The aim is to find, among 11 crystals that contain gallium, a crystal whose formation energy is -2.8591 eV/atom to within 0.1000 eV/atom. Candidates were calculated one after another using MACE-MPA-0+D3(BJ) in MACE. The mean nearest-neighbour distance of each candidate is known from earlier calculations and is listed in the table below.

| candidate | structure | mean nearest-neighbour distance (Å) |
|---|---|---|
| Ga3AsP2 | Imm2 | 2.372 |
| LuGaO3 | R-3c | 2.004 |
| GaCu2BS4 | I-4 | 2.064 |
| LuAl2GaO6 | Cm | 1.832 |
| AlGa3In2Sb2As4 | Cm | 2.523 |
| GaIn3Se2S2 | R3m | 2.558 |
| Al2GaIn2P5 | Pm | 2.405 |
| Al3GaO6 | R32 | 1.869 |
| YGaIn2O6 | R3 | 2.073 |
| GaInAsN | Cm | 2.138 |
| GaPO4 | I-4 | 1.595 |

The selection is guided by earlier results for crystals that contain gallium: in these, a larger mean nearest-neighbour distance mostly goes with a higher formation energy.

The search begins with Al2GaIn2P5, which gives -0.3713 eV/atom. The next candidate is LuAl2GaO6, selected for its smaller mean nearest-neighbour distance of 1.832 Å, since the previous value was too high. Its result is -3.0569 eV/atom. Linear estimate from the last two results: a mean nearest-neighbour distance of about 1.874 Å. The closest remaining candidate is Al3GaO6, at 1.869 Å. It gives -2.9618 eV/atom. The value lies below the target. LuGaO3, whose mean nearest-neighbour distance is larger at 2.004 Å, is therefore calculated next and gives -2.9116 eV/atom. Since the value is within the tolerance, this crystal is identified as the one sought, and no further candidates need to be examined.